**Searching crystals that contain nitrogen for a target minimum direct gap**

We search 10 crystals that contain nitrogen for a minimum direct gap of 1.095 eV, within 0.200 eV, calculating one candidate at a time with G0W0@PBE in VASP. We take the crystal structures as relaxed beforehand with r2SCAN, and compute everything here on top of them.

For each candidate, the mean atomic mass is already known. Here it is:

```
candidate	structure	mean atomic mass (u)
AlBN2	P3m1	16.45
YGa2BN4	P3m1	36.90
ScIn3N4	P3m1	55.68
Y2ScInN4	P2/m	49.20
InBN2	P3m1	38.41
GaBN2	P3m1	27.14
ScAl3N4	Pm-3m	22.74
YScGa4N6	Cm	41.40
Ca2AuN	Heusler	72.78
AlB2PN2	P3m1	17.93
```

Earlier results for crystals that contain nitrogen show that those with a higher mean atomic mass mostly have a smaller minimum direct gap. We use that to pick which candidate to try.

We start with Ca2AuN, and its minimum direct gap comes out at 0.500 eV. Too low. We move to a lower mean atomic mass and take Y2ScInN4, whose mean atomic mass is 49.20 u. It gives 1.488 eV. If we draw a straight line through the last two points, the target sits near a mean atomic mass of 58.58 u. The closest remaining candidate is ScIn3N4, at 55.68 u, and it gives 1.001 eV. This crystal meets 1.095 eV, and we need to look no further.